A crystal with the chosen shear modulus among crystals of space group P-6m2

The question is which of 13 crystals of space group P-6m2 has a shear modulus of 39 GPa, within 1 GPa. The shear modulus is calculated for one candidate at a time with PBE+D3(BJ) in the unnamed plane-wave code.

Earlier calculations already give the volume per atom for every candidate. These values are collected in the following table.

```
candidate	volume per atom (Å³)
GaInTeSe	29.76
TiMoS4	17.78
CrMoS4	16.47
W2Te3Se	23.10
Al2TeSe	27.50
TaMoSe4	20.32
WTeS	20.55
Ga4Te3Se	28.64
ReW3Se8	19.72
WMoS2O2	14.32
WMoO4	11.49
ZrMoS4	19.34
HfMoS4	19.25
```

Among crystals of space group P-6m2, the volume per atom and the shear modulus have mostly moved in opposite directions in earlier results: where the volume per atom is larger, the shear modulus is usually lower. The search uses this as a guide. GaInTeSe is calculated first and gives 15 GPa. Since the value is too low, a smaller volume per atom is needed. ReW3Se8 has 19.72 Å³ and gives 39 GPa. So this is the crystal that fits the target of 39 GPa. The search ends after two runs.